To find which of 14 crystals of space group P2/m reaches a minimum direct gap of 3.35 eV within 0.20 eV, calculations with HSE06@PBE in GPAW 26.7.0 are made candidate by candidate. The structures used here had been relaxed beforehand with PBEsol.

For every candidate the mean atomic mass is already known, as listed below.

| candidate | mean atomic mass (u) |
|---|---|
| NaMgHBr2 | 42 |
| TaNbS5 | 62 |
| YInB2N4 | 35 |
| Zn2GaAgO4 | 47 |
| SiSn3O8 | 43 |
| NaLaMg4Bi4 | 110 |
| BaSrP4O12 | 30 |
| NaLaCd4P4 | 74 |
| NaLaMg4P4 | 38 |
| NaMgHCl2 | 24 |
| Pb6Te5Se | 163 |
| YAl2InN4 | 39 |
| Si5Ge | 36 |
| NaMgHI2 | 60 |

For crystals of space group P2/m, earlier results indicate that the minimum direct gap is mostly smaller where the mean atomic mass is higher. The search uses this as a guide.

The search starts with YAl2InN4, which gives 2.63 eV. Too low a result calls for a lower mean atomic mass, and NaMgHCl2, with 24 u, gives 5.71 eV. On a straight line through the two latest results, the target lies near a mean atomic mass of 35 u. Among the remaining candidates, YInB2N4 (35 u) is closest and yields 3.40 eV. Since this is within the tolerance of the target value, this crystal is the one that was looked for, found after three runs.